For NbC (rock salt), the aim is a density of 7.824 g/cm³, within 0.009 g/cm³, and the pressure needed for it is sought through calculations with PET-MAD-S 1.6 in UPET 0.3.1. Runs could be performed at 0, 1.5, 3 and 4.5 GPa and at no other settings.

Starting at 0 GPa, the value obtained is 7.647 g/cm³.

The value so far was too low. Since pressure raises the density, the next run moved to 1.5 GPa, which gave 7.704 g/cm³.

By a linear estimate from the last two runs, the target lies at about 4.7 GPa. At 4.5 GPa, the nearest setting available, the value is 7.819 g/cm³.

That result is within the tolerance, and no further runs were needed.